Finding the strain along [001] under uniaxial stress that gives CoMoSi (Amm2) a chosen volume per atom

We want the volume per atom of CoMoSi (Amm2) to come to 12.038 Å³, within 0.004 Å³, and ask which strain along [001] under uniaxial stress achieves this. The answer comes from PBEsol calculations in VASP 6.6.1. We can carry out runs at 0, +0.5, +1 and +1.5 % and at no other settings.

Our first calculation is made at 0 %. It gives 11.975 Å³. So far the value is too low. Physics gives a clear hint here: stretching a crystal usually gives it more volume. Following that hint, we move to +0.5 % and obtain 12.005 Å³. The last two points, joined by a straight line, reach the target at about +1.05 %. At +1 %, the nearest setting, the result is 12.035 Å³. This is within the tolerance, and the search ends here after three runs.